**Adjusting the biaxial strain in the (001) plane to set the minimum optical phonon frequency of Ni3Pt (Cu3Au type)**

The question was at which biaxial strain in the (001) plane the minimum optical phonon frequency of Ni3Pt (Cu3Au type) would reach 156 cm⁻¹, within 1 cm⁻¹. Calculations with MEAM in LAMMPS 22 Jul 2025 were used to answer it. Calculations could be performed at 0, +0.5, +1 and +1.5 %, and at these settings alone.

A first run was made at 0 %. It gave 161 cm⁻¹. The first run used the extreme setting at one end of the available range, and its value was already too high. Only settings on one side of it could therefore bring the value down, and the next run used +1 %, which gave 156 cm⁻¹. With 156 cm⁻¹ at +1 %, the target was met, and no further runs were needed. The search had taken two runs.